Among 10 crystals that contain silicon, one with a formation energy of -0.707 eV/atom (tolerance 0.040 eV/atom) is sought. Each candidate is calculated in turn at the PBEsol level in the unnamed plane-wave code. Values of mean nearest-neighbour distance for each candidate, from earlier calculations, are listed below.

```
candidate          mean nearest-neighbour distance (Å)
CdCu2SiO4 (Ama2)                                  1.81
PdSi (Pnma)                                       2.43
CdCu3SiSnO8 (R3m)                                 1.86
Pd3PtSi4 (Amm2)                                   2.45
PdPt3Si3Ge (Pm)                                   2.44
Cu2SiS3 (Cmc2_1)                                  2.17
Mg2SiSnN4 (P2_1)                                  1.90
ThSi (NiAs type)                                  3.01
SiSnPb8 (Cm)                                      2.85
ZrSiN2 (P4/mmm)                                   2.22
```

Earlier results for crystals that contain silicon show that those with a larger mean nearest-neighbour distance mostly have a higher formation energy. This guides the choice of candidates.

The first candidate is PdPt3Si3Ge. Its formation energy comes out as -0.657 eV/atom. The result exceeds the target. The next candidate has a smaller mean nearest-neighbour distance: ZrSiN2 (2.22 Å), which gives -0.691 eV/atom. This is the required crystal. The search is complete after two runs.